At which pressure does the electron mean free path at 300 K of Ag (fcc) reach 58.31 nm, within 1.00 nm? We answer this with r2SCAN calculations in the unnamed plane-wave code. Only the settings 0, 5, 10, 15 and 20 GPa are available for runs.

A first run at 10 GPa returns 64.40 nm.

Too high, but a single point does not tell the direction. The second run, at 5 GPa, gives 58.00 nm.

The result lies within the tolerance, and the target of 58.31 nm is met after two runs.